Finding the strain along [100] under uniaxial stress that gives TaNbP2 (Imm2) a chosen transverse strain

For TaNbP2 (Imm2), we search for the strain along [100] under uniaxial stress that brings the transverse strain to −0.343 %, allowing a deviation of 0.030 %. All runs use r2SCAN in the unnamed plane-wave code. Only the following settings are available for runs: -1, -0.5, +0.5 and +1 %.

Starting at −0.5 %, we find 0.176 %. Here a crystal that is stretched in one direction usually shrinks across it. With the value so far too high, that places the next run at +0.5 %, and the result there is −0.174 %. If the value changes linearly, the target lies at about +0.98 %. So we take +1 %, the nearest setting, and find −0.330 %. The value falls within the tolerance, so no further runs are needed. In all, the search took three runs.